The aim of this numerical experiment is to find the biaxial strain in the (100) plane at which the strain normal to the plane of RuO4 (C2/c) reaches -0.9 %, within 0.1 %, using r2SCAN+D3(BJ) calculations in VASP. Within the present set of calculations, the setting can take only the values -1.5, -0.75, +0.75 and +1.5 %, and values in between are not accessible.

We begin at -0.75 %, where the calculation yields 0.4 %.
As the current result is too high and a crystal that is stretched in a plane usually gets thinner across it, the search continues on the side this indicates, with +1.5 %. That run gives -0.9 %.
The result therefore agrees with the target of -0.9 % within the tolerance, and no further runs are needed.